# The biaxial strain in the (001) plane needed for a given strain normal to the plane of ZrHf2TaO8 (Pmm2)

Here I looked for the biaxial strain in the (001) plane that gives ZrHf2TaO8 (Pmm2) a strain normal to the plane of 0.513 %, allowing a deviation of 0.050 %. All runs used PBE in VASP. Since the calculations can only be done at -1, -0.5, +0.5 and +1 %, the question really comes down to which of these settings gets closest.

Starting at −0.5 %, the value is 0.240 %.
The current result is too low, and a crystal that is stretched in a plane usually gets thinner across it. Putting those two together, the next setting to try was −1 %. It gave 0.501 %.
This result is within the tolerance, which ends the search.